The target is a lattice parameter c of 9.34 Å for HfTiO4 (I-4m2), with a tolerance of 0.03 Å. The setting to be varied is the pressure. All runs use LDA in Quantum ESPRESSO. Only the settings 0, 5, 10 and 20 GPa can be computed. Values between them are not available.

At 0 GPa, the starting point, the value is 9.96 Å. The current value is too high. We recall that pressure usually shortens the lattice parameters. This points to 5 GPa as the next setting, and the calculation gives 9.81 Å. A linear estimate from the last two results points to about 20.7 GPa. We take the closest setting, 20 GPa, and obtain 9.35 Å. This lies within the tolerance of the target, so the search ends.